## TiPdSi2 (Pmn2_1): adjusting strain along [001] under uniaxial stress to reach a chosen uniaxial stress

Task for TiPdSi2 (Pmn2_1): tune the strain along [001] under uniaxial stress until the uniaxial stress hits 0.95 GPa, within 0.20 GPa. All runs use PBEsol in VASP. The setup allows runs at -1, -0.5, +0.5 and +1 % and at no other settings.

Starting point −0.5 %. Result: −1.09 GPa.

The current value is too low. Because more stretching needs more tensile stress, the search continues with +0.5 % and gets 1.04 GPa.

This meets the target of 0.95 GPa, so no further runs are needed.

Between the runs, interpolation places exactly 0.95 GPa at roughly +0.458 %.